This search sought the biaxial strain in the (0001) plane giving ScGaN2 (R-3m) a mean nearest-neighbour distance of 2.1724 Å, within 0.0010 Å. All runs used PBEsol with VASP. Runs were possible only at -0.5, 0, +0.5 and +1 %.

The search started at +1 %, which gave 2.1758 Å. The value so far was too high. Since stretching a crystal usually moves its atoms apart, the next run used 0 %, which gave 2.1635 Å.

The last two results, joined by a straight line, pointed to about +0.72 %. The nearest setting was +0.5 %, which gave 2.1696 Å. Between +0.5 % and +1 %, adjacent among the available settings, the result passed through 2.1724 Å. Neither run was within the tolerance, however. The best was +0.5 % (2.1696 Å). Linear interpolation placed the target at roughly +0.73 %.